### A crystal of specified defect formation energy from point defects in crystals that contain gallium

The 12 point defects in crystals that contain gallium are searched for a defect formation energy of 1.1 eV, within 0.1 eV, by calculating one candidate at a time with PBE in CP2K. For each candidate, the maximum shift of a host atom from earlier calculations is as follows.

```
candidate    crystal structure                                                                         defect  max. shift of a host atom (Å)
ScAlGa2N4                P-42m                                            Al-on-Ga antisite, cell of 32 atoms                           0.07
Al3GaSb2P2               P-4m2                                            Al-on-Ga antisite, cell of 32 atoms                           0.00
GaInTeSe                     –                                     Se-on-Te antisite, sheet, cell of 36 atoms                           0.07
Ga3InAsP3                 P3m1                                             P-on-As antisite, cell of 32 atoms                           0.10
GaP                       R-3m  Ga-on-P antisite, +0.75% biaxial strain in the (0001) plane, cell of 28 atoms                           0.11
AlGaNi2                Heusler                                            Al-on-Ni antisite, cell of 32 atoms                           0.11
Al2Ga3SbAs4                R3m                              Sb-on-As antisite (site 4 of 4), cell of 30 atoms                           0.17
Ga3Sb2As                  Imm2                                                   As vacancy, cell of 29 atoms                           0.56
AlGaInP3                  P3m1                                            Ga-on-Al antisite, cell of 24 atoms                           0.01
AlGa2P3                   P3m1                              Al-on-Ga antisite (site 3 of 4), cell of 48 atoms                           0.01
NbGaC2                  P6_3mc                                              Nb interstitial, cell of 33 atoms                           0.33
CaGaGeH                   P3m1                                               H interstitial, cell of 37 atoms                           0.15
```

The choice is guided by earlier results for point defects in crystals that contain gallium: where the maximum shift of a host atom is larger, the defect formation energy is mostly higher as well. For the Al-on-Ga antisite in ScAlGa2N4, the first candidate, the defect formation energy is -1.8 eV. The result is too low, so the Nb interstitial in NbGaC2 follows, with a larger maximum shift of a host atom of 0.33 Å. It yields 1.1 eV. This crystal meets the target 1.1 eV within the tolerance and ends the search after two runs.